Which of the crystals that contain chlorine has the wanted density

The task is to find, among 9 crystals that contain chlorine, one with a density of 2.792 g/cm³, to within 0.100 g/cm³. Each candidate is calculated separately with SevenNet-0+D3(BJ) in SevenNet 0.13.0.

The table below lists each candidate with its mean atomic mass, which is known in advance.

| candidate | structure | mean atomic mass (u) |
|---|---|---|
| NaCl | rock salt | 29.22 |
| MgCd2Cl6 | P-31m | 51.31 |
| CsPb2Cl5 | I4/mcm | 90.57 |
| SbI3Cl8 | P-1 | 65.51 |
| Hf2Ti2BrN4Cl3 | Pm | 57.92 |
| CaZnCl4 | P2/m | 41.21 |
| Cs2GePbCl6 | Fm-3m | 75.84 |
| SbI3Cl3F5 | P1 | 58.65 |
| Bi4S4ICl3 | Pm | 99.78 |

Earlier data on crystals that contain chlorine show a tendency that helps here. Those with a higher mean atomic mass mostly also have a higher density, and the next candidate is chosen accordingly.

The first candidate is Cs2GePbCl6, with a density of 3.833 g/cm³. The value is too high. A lower mean atomic mass should help, so Hf2Ti2BrN4Cl3 (57.92 u) is next. Its result is 5.239 g/cm³. Contrary to the rule of thumb, Hf2Ti2BrN4Cl3 takes the value further from the target. Clearly the mean atomic mass is not the only factor, and we go on. Since the result lies above the target, we turn to a crystal with a lower mean atomic mass. This is NaCl, at 29.22 u, and it gives 2.234 g/cm³. A linear estimate through the last two results gives a mean atomic mass of about 34.55 u. Next is CaZnCl4, with 41.21 u, the closest among the remaining candidates. The result is 2.823 g/cm³. This crystal is the one that was looked for, so the search ends here.